Among 10 crystals that contain aluminium, we seek one whose effective hole mass is 0.163 mₑ, to within 0.030 mₑ. Runs in VASP with PBE give the effective hole mass candidate by candidate.

The minimum direct gap of each candidate is known from earlier calculations and appears below.

```json
[
  {"candidate": "Sc5AlN6", "structure": "P31m", "minimum direct gap (eV)": 0.75},
  {"candidate": "AlB2PN2", "structure": "I-4m2", "minimum direct gap (eV)": 1.25},
  {"candidate": "Al3BSbAs2P", "structure": "Amm2", "minimum direct gap (eV)": 0.91},
  {"candidate": "Al2SbAs", "structure": "R3m", "minimum direct gap (eV)": 0.36},
  {"candidate": "ZrAl2PbO6", "structure": "I-42m", "minimum direct gap (eV)": 2.91},
  {"candidate": "Al5AuS8", "structure": "F-43m", "minimum direct gap (eV)": 1.18},
  {"candidate": "Al2InN3", "structure": "Cmc2_1", "minimum direct gap (eV)": 2.16},
  {"candidate": "ZnAl2S4", "structure": "spinel", "minimum direct gap (eV)": 2.52},
  {"candidate": "LuAlS3", "structure": "C2/m", "minimum direct gap (eV)": 1.92},
  {"candidate": "TaAl3O7", "structure": "Cmmm", "minimum direct gap (eV)": 1.51}
]
```

Earlier results on crystals that contain aluminium guide the selection. Where the minimum direct gap is larger, the effective hole mass is mostly larger as well. We start with Sc5AlN6. Its effective hole mass comes out as 0.382 mₑ. That is too high, so the next candidate has a smaller minimum direct gap: Al2SbAs, at 0.36 eV. It gives 0.180 mₑ. The value falls within the tolerance, which makes this the crystal the search looks for.